The task is to find the pressure at which the lattice parameter a of GeSe (rock salt) reaches 5.5595 Å, within 0.0050 Å. Calculations with r2SCAN+rVV10 in VASP answer it. The search is limited to 0, 1, 2 and 3 GPa. Runs cannot be made at any other setting.

A first calculation at 2 GPa gives 5.5453 Å.

The value so far is too low. It is known that pressure usually shortens the lattice parameters. The next setting is therefore 0 GPa. It gives 5.5976 Å.

The last two runs define a straight line. It meets the target near 1.5 GPa. The run is made at 1 GPa, the nearest setting, and gives 5.5706 Å.

The target, 5.5595 Å, sits between two neighbouring settings. These are 1 GPa and 2 GPa. Each result is outside the tolerance. 1 GPa gives the nearer value, 5.5706 Å. Interpolating between them gives roughly 1.4 GPa.